# Target density of SiGe (wurtzite): search over biaxial strain in the (0001) plane

Calculations with vdW-DF-cx in VASP were used to determine the biaxial strain in the (0001) plane at which the density of SiGe (wurtzite) reaches 3.77 g/cm³, within 0.01 g/cm³. No settings other than 0, +1.2, +2.4 and +3.6 % were considered in the calculations.

At +2.4 %, the first run yields 3.70 g/cm³.

The next run used +1.2 %, which gave 3.77 g/cm³. This setting was chosen on the side indicated by physics, since stretching a crystal usually lowers its density and the preceding value was too low.

The deviation from the target is within the tolerance. The search was therefore closed.